For ZnSe (wurtzite), the question is which strain along [0001] under uniaxial stress yields a volume per atom of 23.41 Å³ within 0.02 Å³. Calculations with PBE, carried out in GPAW, provide the answer. It should be kept in mind that the calculations were restricted to -0.8, 0, +0.8 and +1.6 %.

At 0 %, the initial run returns 23.50 Å³.

The current value is too high, and the physics offers a clear guide here: stretching a crystal usually gives it more volume. Following this, the search turns to -0.8 %, where the value is 23.40 Å³. That result is close enough to the target, so no further runs are needed. In total the search took two runs.